### Tuning the elastic constant C13 of SiGe (P-3m1) by strain along [0001] under uniaxial stress

For SiGe (P-3m1), we look for the strain along [0001] under uniaxial stress that gives an elastic constant C13 of 28.18 GPa within 0.50 GPa, using PBEsol calculations in Quantum ESPRESSO. The setup permits runs at 0, +1.2, +2.4 and +3.6 %. No intermediate or further settings enter the calculation.

We start at 0 % and obtain 31.52 GPa. With the first setting at the edge of the range and its value too high, the search has only one direction to go. It proceeds to +2.4 %, which gives 25.05 GPa. Drawing a straight line through the last two results, we expect the target at about +1.2 %. The run at +1.2 %, the nearest setting, yields 28.37 GPa. The value falls within the tolerance. We stop the search.

The table below lists all runs described above, in the order in which we make them.

| strain (%) | C13 (GPa) |
|---|---|
| 0 | 31.52 |
| 2.4 | 25.05 |
| 1.2 | 28.37 |